Finding the pressure that gives B2PN (Amm2) a chosen minimum direct gap

Calculations with HSE06@PBE, run in GPAW, can tell us at which pressure the minimum direct gap of B2PN (Amm2) comes to 1.706 eV, within a tolerance of 0.020 eV. The crystal structures used here had been relaxed beforehand with a different method, r2SCAN+D3(BJ). Only the following settings can be computed: 0, 1, 2 and 3 GPa.

Starting at 0 GPa, the calculation returns 1.919 eV. The first run already used a setting at one end of the available range, and its result came out too high. That leaves only settings on one side to try, so the next run uses 1 GPa. It gives 1.808 eV. A linear estimate from the last two runs puts the target near 1.9 GPa. The nearest setting we can use is 2 GPa, and it yields 1.697 eV. This is close enough to the target of 1.706 eV, so the search stops after three runs.